### Films with (001) faces with a specified electron affinity

This section searches 10 films with (001) faces for an electron affinity of 2.09 eV within 0.08 eV, calculating one candidate after another with PBE0@PBE in GPAW. Structures: relaxed with PBE prior to these calculations. Known band gap of the candidates (earlier calculations):

```
candidate     crystal structure             film  band gap (eV)
SnS2(001)                 Fd-3m            5.3 Å          2.832
AgCl(001)             rock salt            8.4 Å          3.383
HfGeO4(001)              I4_1/a           10.6 Å          6.139
GeO2(001)                  Pbcn            4.8 Å          5.490
Ta3N5(001)                 Cmcm           15.5 Å          3.038
ZrGeO4(001)              I4_1/a            5.3 Å          6.066
Na3PSe4(001)            P-42_1c           11.2 Å          3.206
Si(001)                    Cmcm  6.4 Å, H-capped          2.016
MgF2(001)                  Pa-3           10.0 Å          8.443
ZrHfO4(001)              P2_1/c           10.8 Å          6.084
```

The choice is guided by earlier results for films with (001) faces, in which a larger band gap was mostly accompanied by a smaller electron affinity.

1. Starting with HfGeO4(001), the calculated electron affinity is 3.08 eV.
2. Since the value lies above the target, MgF2(001) is chosen for its larger band gap of 8.443 eV. It yields 2.05 eV.

This is the crystal sought. The search is complete after two runs.